This section searches 11 crystals that contain nitrogen for one whose shear modulus is 153.5 GPa, within 4.0 GPa. Each candidate is calculated separately with PET-OMAD-S in UPET. Earlier calculations give the following values of formation energy for the candidates.

| candidate | structure | formation energy (eV/atom) |
|---|---|---|
| YGa3In2N6 | P31m | -0.4756 |
| Sc2AlInN4 | C2/m | -1.2609 |
| Y2Sc6AlInN10 | P1 | -1.6786 |
| YSc2InN4 | Cm | -1.4323 |
| AlIn2Sb2N | I-4m2 | 0.1377 |
| ZrHfTiN3 | I4mm | -1.9260 |
| AlIn3N4 | P3m1 | -0.3031 |
| WMo2N3 | Cm | -0.5513 |
| Sc4AlN5 | I4/m | -1.8824 |
| La4PN3 | Pm-3m | -1.0474 |
| Al3GaIn4N8 | P3m1 | -0.5433 |

The choice was guided by a trend found in earlier results for crystals that contain nitrogen: where the formation energy is higher, the shear modulus is mostly lower.

YGa3In2N6 is calculated first and gives 50.7 GPa.

The value falls short of the target. The next candidate therefore has a lower formation energy: Sc4AlN5, at -1.8824 eV/atom, which gives 158.0 GPa.

The value exceeds the target. The next candidate therefore has a higher formation energy: Y2Sc6AlInN10, at -1.6786 eV/atom, which gives 123.9 GPa.

The search ended without a result. On the evidence of the computed values and the rule that guided the selection, the sought crystal would have a formation energy between -1.8824 eV/atom and -1.6786 eV/atom, but none of the remaining untried candidates falls within that range. The closest value obtained was that of Sc4AlN5, at 158.0 GPa.